For HfO2 (P4_2/nmc), the strain along [001] under uniaxial stress is sought at which the volume per atom comes to 11.153 Å³ within 0.020 Å³. The runs use AM05 in SIESTA. Calculations are available only at the following settings: -2.4, -1.2, 0, +1.2 and +2.4 %.

The first run, at 0 %, gives 10.939 Å³. The result is too low, and because stretching a crystal usually gives it more volume, the next setting is +1.2 %. It yields 11.041 Å³.

A straight line through the last two runs reaches the target at about +2.5 %. The nearest available setting, +2.4 %, gives 11.145 Å³. With this value inside the tolerance, the search is complete after three runs.